# Which of the films that contain vanadium has the wanted density of states near the Fermi level?

In this exercise, the density of states near the Fermi level of 13 films that contain vanadium is calculated one at a time with PBE in the unnamed plane-wave code until one comes within 0.03 states/eV per atom of 0.32 states/eV per atom. For each candidate, the mean nearest-neighbour distance was obtained in earlier calculations. The values are collected here.

| candidate | crystal structure | film | mean nearest-neighbour distance (Å) |
|---|---|---|---|
| Nb2V2CN3(010) | Cm | 7.6 Å | 1.98 |
| HfVSi4(010) | Amm2 | 5.4 Å | 2.50 |
| Zr2TiVSi4(100) | – | 8 Å, V at the surface | 2.50 |
| Ta3V2WC6(11-20) | – | 9 Å, W at the surface | 2.11 |
| VMo3Si2Ge2(100) | – | 10 Å, V at the surface | 2.50 |
| TiVSi2Ge2(110) | F222 | 4.2 Å | 2.53 |
| VSi3C4(11-20) | P3m1 | 4.7 Å | 1.83 |
| TiV4Si3(101) | I4/mcm | 6.3 Å | 2.47 |
| VNiPt(010) | Imm2 | 11.0 Å | 2.54 |
| Sc2VN3(10-10) | P-3m1 | 13.3 Å | 2.08 |
| VSiC2(11-20) | P3m1 | 4.7 Å | 1.85 |
| Zr2VN3(10-10) | – | 8 Å, V at the surface | 2.18 |
| VSi2(0001) | P6_422 | 4.2 Å | 2.47 |

Earlier results for films that contain vanadium show that those with a larger mean nearest-neighbour distance mostly have a higher density of states near the Fermi level, and this guides the choice.

First, Nb2V2CN3(010) is calculated, giving 0.47 states/eV per atom. With the value above the target, VSi3C4(11-20) is chosen for its smaller mean nearest-neighbour distance of 1.83 Å. It yields 0.31 states/eV per atom. That is within the tolerance, so this crystal is the answer, found after two runs.